This page tracks a search: what biaxial strain in the (001) plane brings the maximum zone-centre phonon frequency without LO shift of YNiSb (half-Heusler) to 222.13 cm⁻¹, to within 1.00 cm⁻¹? The calculations use PBEsol in VASP. Only -3.6, -2.4, -1.2 and 0 % are available as settings for the runs.

Our first run uses -3.6 % and returns 231.74 cm⁻¹.

We begin at the edge of the range and get a value that is too high. This leaves one direction open, so we continue with -2.4 % and obtain 221.71 cm⁻¹.

The run at -2.4 % gives 221.71 cm⁻¹ and so meets the target of 222.13 cm⁻¹.